A search among films with (100) faces that contain oxygen for a given electron affinity: progress report

This search covers 8 films with (100) faces that contain oxygen. The aim is an electron affinity of 1.82 eV, with a tolerance of 0.20 eV, and the electron affinity is computed with HSE06 in VASP 6.6.1 for one candidate at a time. We did not relax the structures with the same method. They had been relaxed with PBE before these calculations. The table below lists the band gap of each candidate, taken from earlier calculations.

| candidate | crystal structure | film | band gap (eV) |
|---|---|---|---|
| GeSnO4(100) | P-42_1m | 9.3 Å | 3.1 |
| TiSnPb2O6(100) | I4/m | 11.4 Å | 3.1 |
| Zr3Hf2O10(100) | – | 9 Å, Hf at the surface | 4.5 |
| GeO2(100) | rutile | 6.7 Å | 3.7 |
| SrZrO3(100) | Pnma | 8.8 Å | 5.0 |
| WO3(100) | P4/ncc | 13.4 Å | 2.1 |
| YTaO4(100) | I-4m2 | 6.0 Å | 3.0 |
| SnO2(100) | Pbcn | 9.6 Å | 2.3 |

A useful guide comes from earlier results for films with (100) faces that contain oxygen: where the band gap is larger, the electron affinity is mostly smaller.

The first candidate is YTaO4(100), and its electron affinity comes out as 3.57 eV. The result is above the target, which points to a crystal with a larger band gap. Next is GeO2(100) (3.7 eV), giving 5.96 eV. Against the rule of thumb, GeO2(100) takes us further from the target. Clearly the band gap is not the only factor. Since the value is too high, we picked SrZrO3(100), which has a larger band gap of 5.0 eV. The result is 1.75 eV. This crystal meets the target within the tolerance, so no further candidates were needed after three runs.